Among 13 crystals that contain magnesium, we calculate the Debye temperature of one candidate at a time with MACE-MPA-0 in MACE, looking for one within 20.00 K of 481.41 K.

Previous calculations provide a starting point: the volume per atom of each candidate, shown here.

| candidate | structure | volume per atom (Å³) |
|---|---|---|
| MgZn2SnO4 | Pm | 14.106 |
| Ca5MgSe6 | Cm | 34.560 |
| Mg2SiGeO6 | C2/m | 8.925 |
| Mg3SiGe2P3N3 | P31m | 16.238 |
| Mg4TeO7 | F-43m | 13.664 |
| MgSn3Se4 | Pm-3m | 26.210 |
| Mg2In2HgBi | Pm | 25.682 |
| MgHfAl2O6 | P4/mmm | 9.714 |
| Mg6TeSe3S2 | Pm | 27.018 |
| Mg6Sb3As | R-3m | 28.353 |
| CaMg3CdO5 | Imm2 | 11.455 |
| Mg4SiSnO8 | F-43m | 10.807 |
| MgZnCd2Se2S2 | P3m1 | 25.889 |

Previous results give us a rule of thumb for crystals that contain magnesium. When their volume per atom is larger, their Debye temperature is mostly lower, and this guides the choice. Ca5MgSe6 goes first, and its Debye temperature comes out at 148.77 K. The value lies below the target. A crystal with a smaller volume per atom should help, so Mg2In2HgBi (25.682 Å³) is next, giving 100.20 K. With Mg2In2HgBi, the value moved away from the target rather than toward it. The volume per atom is a guide, not the whole answer, so we carry on. Since the value falls short, we look for a smaller volume per atom and choose Mg4SiSnO8, with 10.807 Å³. Its result is 667.01 K. A linear estimate from the last two results points to a volume per atom near 15.678 Å³. Of those still untested, Mg3SiGe2P3N3 is closest at 16.238 Å³, and it comes out at 468.50 K. With this result, the search is over: this is the crystal we wanted, found after four runs.